Search among indium-doped crystals for a target maximum gap near the Fermi level

Among 10 indium-doped crystals, one with a maximum gap near the Fermi level of 0.473 eV within 0.100 eV is searched for. Each candidate is calculated in turn with PBEsol using the unnamed code. Values of distance to the site's neighbours already calculated for the candidates are collected in the following table.

| candidate | crystal structure | defect | mean distance to neighbours (Å) |
|---|---|---|---|
| MgPb5Se4S2 | C2/m | In-doped, cell of 48 atoms | 3.00 |
| SrCaZn4P4 | C2/m | In-doped, cell of 30 atoms | 2.54 |
| ZnGeO3 | Pnma | In-doped, cell of 40 atoms | 2.11 |
| ZnGa2SiAs4 | I-42m | In-doped, cell of 40 atoms | 2.59 |
| Zn3CdSe2S2 | Cm | In-doped, +2.4% biaxial strain in the (11-20) plane, cell of 32 atoms | 2.65 |
| Si2N2O | Cmc2_1 | In-doped, cell of 40 atoms | 2.04 |
| NiSnF6 | R-3 | In-doped, cell of 32 atoms | 2.08 |
| MgGeO3 | R-3 | In-doped, cell of 40 atoms | 2.20 |
| GeSe2 | I-42d | In-doped, cell of 48 atoms | 2.59 |
| Sc2Ge2O7 | C2/m | In-doped, cell of 33 atoms | 2.02 |

In choosing among the candidates, use is made of the observation that, for indium-doped crystals, a larger distance to the site's neighbours mostly goes with a smaller maximum gap near the Fermi level.

For In-doped ZnGa2SiAs4, the first candidate, the maximum gap near the Fermi level comes out as 0.734 eV.

Since the value is too high, In-doped Zn3CdSe2S2 is calculated next for its larger distance to the site's neighbours of 2.65 Å. The result is 0.865 eV.

The result for In-doped Zn3CdSe2S2 moved away from the target, against the rule of thumb, so the distance to the site's neighbours is not all that counts. The search is continued. Since the value is too high, In-doped MgPb5Se4S2 is calculated next for its larger distance to the site's neighbours of 3.00 Å. The result is 0.406 eV.

The search among the crystals ends here, since this one fulfils the condition.